## Choosing the biaxial strain in the (0001) plane for a set minimum direct gap in MoS2 (P6_3/mmc)

Wanted is the biaxial strain in the (0001) plane at which the minimum direct gap of MoS2 (P6_3/mmc) comes to 1.729 eV, give or take 0.040 eV. The answer comes from calculations with LDA in FLEUR MaX-R8.1. The structures were not relaxed with the method used here. They were relaxed with rev-vdW-DF2 first. Runs are possible only at -1.5, 0, +1.5 and +3 %.

The first run, at 0 %, gives 1.661 eV.

The value is too low. A single run gives no direction, so the next try is at +1.5 %. The result is 1.503 eV.

This moved the result away from the target. The next run goes the other way, to −1.5 %, and gives 1.836 eV.

No setting meets the target. The target 1.729 eV falls between the results for −1.5 % and 0 %, which are neighbours. Both miss the tolerance. The nearer one is 0 %, at 1.661 eV. Linear interpolation gives about −0.6 %.